### Determination of the strain along [010] under uniaxial stress at which CaYAl8 (Cmmm) attains a specified volume per atom

For CaYAl8 (Cmmm), the strain along [010] under uniaxial stress is to be found at which the volume per atom equals 20.482 Å³ within 0.004 Å³. Runs are made with PBE in Quantum ESPRESSO. Calculations are available only at the settings -1.2, 0, +1.2 and +2.4 %.

At +2.4 %, a value of 20.561 Å³ is obtained. The current value being too high, the next setting is taken on the side indicated by the fact that stretching a crystal usually gives it more volume. At 0 %, 20.494 Å³ is found.

The last step went in the right direction but not far enough, so -1.2 % is tried next. It gives 20.479 Å³. The tolerance is met, and no further runs are needed. In all, three runs were made. The exact target, 20.482 Å³, corresponds to about -0.96 % when the runs are interpolated.